Finding the biaxial strain in the (0001) plane at which GaInO3 (R-3) reaches a target minimum direct gap

Using the unnamed code at the PBE level, I search for the biaxial strain in the (0001) plane that brings the minimum direct gap of GaInO3 (R-3) to 1.708 eV, with a tolerance of 0.010 eV. I could only run calculations at -2, -1, 0, +1 and +2 %, so the answer is restricted to these settings.

My first run, at -2 %, gives 1.761 eV.

My first result, obtained at one limit of the settings, exceeded the target. With only one direction left to explore, I ran -1 % next and obtained 1.726 eV.

Since the previous step went the right way but not far enough, the next run is at 0 %. The result is 1.677 eV.

The search ended without a match. Between the adjacent settings -1 % and 0 %, the result passes through 1.708 eV, but neither run falls within the tolerance. Of the two, -1 % comes closest with 1.726 eV. Interpolating linearly, I estimate that the target corresponds to about -0.6 %.